One candidate at a time, the band gap of 13 crystals of three elements is calculated with HSE06@PBE in GPAW 26.7.0 until one comes to 3.574 eV within 0.300 eV. The crystal structures had been relaxed beforehand with PBEsol. Listed below is the mean atomic mass of each candidate, known beforehand.

| candidate | structure | mean atomic mass (u) |
|---|---|---|
| Ga5C3N | P6_3mc | 44 |
| Pb2ClF3 | R3m | 84 |
| Rb4Br3Cl | Im-3m | 77 |
| Na8Se3S | Pm-3m | 38 |
| ZrSiO4 | P6_3mc | 31 |
| Si3TeO8 | C2 | 28 |
| AgAuCl2 | R3m | 94 |
| CsAlF4 | I-4m2 | 39 |
| Zn3CdSe4 | Cm | 78 |
| BiSbS3 | C2 | 85 |
| Mg4Se3S | Pm | 46 |
| Cd3Te2Se | P6_3mc | 112 |
| Al2SiO5 | P-1 | 20 |

Among crystals of three elements, a higher mean atomic mass has mostly gone with a smaller band gap in earlier results. The choice follows this. The search starts with Zn3CdSe4, which gives 1.986 eV. The last result is too low, so a crystal with a lower mean atomic mass comes next: Mg4Se3S, at 46 u. It gives 3.729 eV. This crystal is the one sought, and the search ends.